Finding a crystal with the required band gap among crystals that contain lead

Task: among 14 crystals that contain lead, identify one whose band gap is 1.61 eV to within 0.10 eV. The band gap is obtained with revPBE calculations in Elk, one crystal at a time. The geometries used here come from relaxations with PBE.

For every candidate the mean atomic mass is known in advance:

```
candidate,mean atomic mass (u)
PbTiO3 (cubic perovskite),60.61
Sc2SnPbO6 (R-3),51.18
PbZrO3 (cubic perovskite),69.28
LaSnPb2 (P4/mmm),168.00
LaPb3 (Cu3Au type),190.13
CoPb2TeO6 (Fm-3m),69.69
Ti2SnPbO6 (R-3),51.76
LaSn2Pb (P4/mmm),145.88
HfPbO3 (cubic perovskite),86.74
La2SnPbO6 (R-3),69.97
SnPbBi2O6 (R-3),83.99
SnPbO3 (cubic perovskite),74.78
ZnPbSeS (Pmm2),95.90
YGaPbO4 (I4mm),61.40
```

Earlier results suggest that, for crystals that contain lead, a higher mean atomic mass usually comes with a smaller band gap, so we choose accordingly.

Candidate 1 is LaSnPb2, with a band gap of 0.00 eV. Too low. We therefore take ZnPbSeS, whose mean atomic mass is lower (95.90 u), and obtain 0.65 eV. Since the value falls short of the target, we choose a lower mean atomic mass: PbTiO3 (60.61 u), which gives 1.67 eV. We have found the crystal matching 1.61 eV, after three runs.